The question now is which of 14 crystals of space group P-4m2 has a band gap of 2.169 eV, to within 0.100 eV. I calculate the band gap with revPBE in SIESTA, one candidate at a time.

Here is the formation energy of each candidate, as found in earlier calculations.

```
candidate    formation energy (eV/atom)
CoNi3PdPt3                        −0.06
HfMoN2F2                          −1.61
ZrHfN2F2                          −2.41
HfSnO4                            −2.31
ZrHfO4                            −3.33
InBN2                              0.04
Ba3Sr3Pb2S2                       −1.11
Ge3C                               0.58
HfTiN2F2                          −2.18
Al2Ni2CuIr                        −0.10
HfTaO4                            −2.75
Al2CuPt2Ir                        −0.28
ScInN2                            −0.81
HfTiO4                            −3.06
```

Earlier results for crystals of space group P-4m2 show that those with a higher formation energy mostly have a smaller band gap. I use this to guide my choice.

To begin, I calculate Ge3C and obtain a band gap of 0.000 eV. That is too low, so I turn to a crystal with a lower formation energy: HfMoN2F2, at −1.61 eV/atom. It gives 0.147 eV. The result is too low. The next candidate should have a lower formation energy, so I take ZrHfO4, with −3.33 eV/atom, and obtain 4.181 eV. A linear estimate from the last two runs gives a formation energy of about −2.47 eV/atom. The closest candidate still available is ZrHfN2F2, at −2.41 eV/atom, and it comes out at 3.326 eV. The result is too high. The next candidate should have a higher formation energy, so I take HfTiN2F2, with −2.18 eV/atom, and obtain 2.209 eV. That is within the tolerance, so this is the crystal I was looking for.